For ScInSi2O7 (C2), we search for the pressure that gives a band gap of 5.82 eV within 0.02 eV. The calculations use HSE06 in VASP. A relaxation with PBEsol provides the crystal structures used here. The available settings are 0, 3, 6 and 12 GPa, and no others.

A first calculation at 0 GPa gives 5.48 eV.

A first result below the target at the outermost setting leaves only one direction open. The search therefore turns to 6 GPa and finds 5.68 eV.

A straight line through the two latest results crosses the target near 10.2 GPa. We therefore calculate at 12 GPa, the nearest setting, and get 5.81 eV.

This is close enough to the target of 5.82 eV, which ends the search after three runs.